We search 11 crystals of 5 elements for one with a band gap of 1.1 eV to within 0.1 eV, running RPBE calculations in GPAW 26.7.0 one candidate at a time. Before these calculations, all structures had been relaxed with PBE.

We already have the mean atomic mass for all candidates, as listed below.

| candidate | structure | mean atomic mass (u) |
|---|---|---|
| KNaLa2Ti4O12 | Imm2 | 36.2 |
| BaSrZrTiO6 | Pmmm | 46.0 |
| BaZrAl4Si2Ge2 | P2/m | 53.8 |
| Li2In2SiGe3O12 | P1 | 34.1 |
| HfTiInCuO6 | R3 | 50.1 |
| BaSrHfTiO6 | Pmmm | 54.7 |
| MnCdCu4Sn2S8 | Amm2 | 57.2 |
| LuScAlInO6 | R3 | 45.8 |
| NaLiTaNbO6 | R3 | 40.0 |
| HfTiAlCuO6 | R3 | 41.3 |
| AlGaIn2As2N2 | P2 | 63.0 |

For crystals of 5 elements, earlier results suggest a simple guide: a higher mean atomic mass usually comes with a smaller band gap. Our first calculation is for MnCdCu4Sn2S8, and it gives a band gap of 0.0 eV. That is too low, so the next candidate should have a lower mean atomic mass: HfTiInCuO6, with 50.1 u. It gives 1.1 eV. That meets the target of 1.1 eV, and this crystal is the one we were after.